This search looks for the biaxial strain in the (001) plane giving ZnTe (zinc blende) a band gap of 2.185 eV, with a tolerance of 0.010 eV. Each run is a G0W0@PBE calculation in VASP. The geometries used here come from an earlier relaxation with PBEsol. We can run at 0, +0.75, +1.5 and +2.25 % and at no other settings.

The first run, at 0 %, gives 2.269 eV. Value too high on the first run, at the limit of the range. With only one side left to try, +1.5 % is the obvious next step. It returns 2.110 eV.

By a linear estimate the target sits at about +0.79 %, so the next run is at the nearest available setting, +0.75 %. Result: 2.189 eV. That is within the tolerance of the target, so the search stops here after three runs.